Which of 12 crystals that contain scandium has a band gap of 0.778 eV, within 0.070 eV? To answer this, the band gap was calculated one candidate at a time using vdW-DF-cx in VASP.

The volume per atom of each candidate is already known from earlier calculations and is listed in the table below.

```
candidate,structure,volume per atom (Å³)
ScAuSe2,R-3m,25.415
Sc2Al2InN5,C2/m,10.441
ScBi,rock salt,26.407
Sc2InN3,I4/mmm,11.756
ScCu3,I4/mmm,13.788
Sc2AlN3,I4/mmm,10.437
ScZn2Au,Heusler,15.897
ScGaN2,P3m1,12.858
ScSe,NiAs type,20.120
ScAuTe2,R-3m,31.443
ScAuO2,R-3m,13.681
Sc4AlInN6,Cmmm,11.103
```

Previous results for crystals that contain scandium reveal a tendency for a larger volume per atom to accompany a smaller band gap, and the candidates were chosen with this in mind. Starting with Sc2Al2InN5, the band gap comes out as 1.753 eV. As this is too high, a crystal with a larger volume per atom was needed, so ScSe (volume per atom of 20.120 Å³) came next and gave 0.000 eV. A straight line through the last two results puts the target at a volume per atom of about 15.824 Å³. Of the remaining candidates, ScZn2Au comes closest with 15.897 Å³, and it gives 0.000 eV. As this is too low, a crystal with a smaller volume per atom was needed, so Sc4AlInN6 (volume per atom of 11.103 Å³) came next and gave 0.388 eV. Because none of the untried candidates has a volume per atom between 10.441 Å³ and 11.103 Å³, which is where the results and the search rule place the wanted crystal, we stopped after four runs. The closest value belonged to Sc4AlInN6, namely 0.388 eV.